Task: find which of 13 crystals of space group Pmn2_1 has a density of states near the Fermi level of 0.33 states/eV per atom, within 0.01 states/eV per atom. Density of states near the Fermi level is calculated one candidate at a time with PBEsol in CP2K. Crystal structures were relaxed beforehand with r2SCAN.

The table gives the known mean atomic mass of every candidate.

| candidate | mean atomic mass (u) |
|---|---|
| CoPtSiGe | 88.68 |
| NiIrSi2 | 76.77 |
| NiPdSiGe | 66.46 |
| Pt2SiGe | 122.72 |
| CoNiSi2 | 43.45 |
| PdPtSiGe | 100.55 |
| GaNiPdAs | 77.44 |
| NiPtSi2 | 77.49 |
| PdPtSi2 | 89.42 |
| Ga2AsN | 57.09 |
| PtIrGe2 | 133.14 |
| NiPdSi2 | 55.32 |
| TiNiSi2 | 40.68 |

Among crystals of space group Pmn2_1, a higher mean atomic mass has mostly gone with a lower density of states near the Fermi level in earlier results. The search uses this to choose candidates.

Pt2SiGe is calculated first and gives 0.24 states/eV per atom.

The value is too low. PdPtSi2, whose mean atomic mass is lower at 89.42 u, gives 0.25 states/eV per atom.

To raise the value, NiPdSiGe (mean atomic mass 66.46 u, so lower) is tried: 0.29 states/eV per atom.

From a straight line through the last two points, the target lies at a mean atomic mass of roughly 43.50 u. CoNiSi2, with 43.45 u, comes closest and gives 0.33 states/eV per atom.

This is close enough to 0.33 states/eV per atom. The crystal sought has been found after four runs.